Search among 15 crystals that contain carbon for a minimum direct gap of 2.0 eV (tolerance 0.1 eV). Each candidate run separately, PBE in FLEUR. Structures relaxed beforehand with PBEsol.

Table of candidates with mean atomic mass, known in advance:

| candidate | structure | mean atomic mass (u) |
|---|---|---|
| GeSiC2 | R3m | 31.2 |
| Si3SnC4 | P3m1 | 31.4 |
| Ti2CO2 | I-4m2 | 27.9 |
| ZrSiC2 | P6_3mc | 35.8 |
| VGaC2 | P6_3mc | 36.2 |
| TiSi3C4 | P-4m2 | 22.5 |
| TaGaC2 | P6_3mc | 68.7 |
| Al2CS | R3m | 24.5 |
| Si3CO8 | C2/m | 18.7 |
| SrHfCO | P3m1 | 73.5 |
| ZrC | zinc blende | 51.6 |
| SiC | R3m | 20.0 |
| Al4C3 | R-3m | 20.6 |
| GeC | R-3m | 42.3 |
| HfSiC2 | P3m1 | 57.6 |

Earlier results for crystals that contain carbon show that a higher mean atomic mass mostly goes with a smaller minimum direct gap. This guides the choice of candidates here. VGaC2 first. Result 1.0 eV. To bring the result up, Si3CO8 is calculated next, with a lower mean atomic mass of 18.7 u. It gives 3.1 eV. Linear estimate: mean atomic mass about 27.9 u. Closest remaining candidate Ti2CO2 (27.9 u): 0.9 eV. A line through the last two points gives mean atomic mass near 23.3 u. TiSi3C4, at 22.5 u, is nearest. Result 1.4 eV. This is too low, so the next candidate has a lower mean atomic mass: SiC, with 20.0 u. It gives 3.2 eV. Above target, so higher mean atomic mass next: Al4C3, mean atomic mass 20.6 u, gives 2.0 eV. This is the crystal sought. Search closed.